Using UPET at the PET-MAD-S 1.6 level, we searched for the strain along [0001] under uniaxial stress giving Ta3AlC2 (P6_3/mmc) a mean nearest-neighbour distance of 2.303 Å, within 0.001 Å. We can carry out calculations at -1, 0, +1 and +2 %, and at no other settings.

We started at 0 %, which gives 2.298 Å. The current value is too low. As stretching a crystal usually moves its atoms apart, +2 % is the sensible next step, and it gives 2.308 Å. Linearly, the target should lie near +1.0 %. The closest setting available is +1 %, and it gives 2.302 Å. That falls within the tolerance, which ends the search after three runs.